The aim here is to find at which share of Br replaced by Cl the lattice parameter a of CsPbBr3 (Pnma) comes to 9.659 Å, within 0.010 Å. I answer this with PBEsol calculations in VASP. Calculations can be carried out only at the following settings: 0, 8.3, 66.7, 91.7 and 100 %.

I began at 66.7 % and obtained 9.331 Å. With the result below the target and no direction yet known, I tried 0 % next, which gave 9.690 Å. A linear estimate from the last two runs places the target near 5.8 %. I therefore ran at 8.3 %, the closest setting available, and obtained 9.655 Å. This lies within the tolerance around the target of 9.659 Å, so I ended the search after three runs.

Below, each of the runs described above appears in the order in which I performed it.

```
share replaced (%)  a (Å)
66.7                9.331
0                   9.690
8.3                 9.655
```